We want a crystal with a Young's modulus of 45.4 GPa, within 8.0 GPa, from a list of 14 crystals that contain nickel. Method: SevenNet-l3i5, program: SevenNet 0.13.0, one candidate per run.

Each candidate's volume per atom is known from previous calculations and listed below.

```
candidate     structure  volume per atom (Å³)
Cr3NiBi4          P-3m1                  23.0
Co2NiCu3         P4/mmm                  11.4
FeCo2Ni           P-6m2                  10.7
NbNi2Rh          P4/mmm                  13.5
GaNi2Bi          Pmc2_1                  16.7
CoNi2Rh            C2/m                  11.7
Sr2Ni2O5         P4/mmm                  12.8
Ni3Pt        Cu3Au type                  12.2
Ga2NiSe2S2           C2                  22.3
MnFe2Ni5Pd4        Pmm2                  12.7
TiNiSi2          P4/mmm                  12.9
NiPdGe2          Pmn2_1                  15.1
NiPd3Pt2Si3        Amm2                  14.1
Co2NiIrGe2        P-4m2                  13.2
```

In earlier results for crystals that contain nickel, those with a larger volume per atom mostly showed a lower Young's modulus. So we lean on the volume per atom when choosing.

The first run is MnFe2Ni5Pd4, giving 192.9 GPa. Since the value exceeds the target, the next candidate is Ga2NiSe2S2, whose volume per atom is larger at 22.3 Å³. Its result is 45.4 GPa. So this crystal is the one the search was after. Done after two runs.